Tuning the uniaxial stress of Si2Ge (C2/m) by strain along [100] under uniaxial stress

For Si2Ge (C2/m), the question was at which strain along [100] under uniaxial stress its uniaxial stress would equal 1.66 GPa, to within 0.30 GPa. Runs with SevenNet-l3i5 in SevenNet 0.13.0 were made to answer it. The calculations were restricted to the settings -3, -1.5, +1.5 and +3 %, and no other values were accessible.

The search began at −1.5 %, which gave −1.59 GPa.

The result up to this point had been too low. As more stretching needs more tensile stress, +1.5 % lay on the side that should correct this, and it gave 1.59 GPa.

This was within the tolerance, and the search ended there.